This section looks for the biaxial strain in the (0001) plane at which the in-plane stress of Ba3CaNb2O9 (P6_3/mmc) is 1.70 GPa, within 0.40 GPa. All runs use SevenNet-l3i5 in SevenNet. The accessible settings are limited to -2, -1, +1 and +2 %, and no intermediate values can be run.

Starting at +2 %, the result is 3.32 GPa.

At this stage the value is too high. Given that more stretching needs more tensile stress, −1 % is the setting to try next, and it gives −1.81 GPa.

Next, a linear estimate through the last two runs gives about +1.1 %, so the run is made at +1 %, the nearest available. It gives 1.71 GPa.

That result lies within the tolerance, so the search stops here after three runs.